The goal is a volume per atom of 10.94 Å³ for MnFe2Ni9 (Cmmm), within 0.01 Å³. The setting varied is the biaxial strain in the (001) plane. Calculations use PET-OMat-S in UPET. Calculations are restricted to the settings -1.5, -1, -0.5 and 0 %.

At −1 %, the first run gives 11.00 Å³. The current value is too high. It is known that stretching a crystal usually gives it more volume. The search therefore moves to −1.5 %, which gives 10.95 Å³. This meets the tolerance. The workflow ends the search.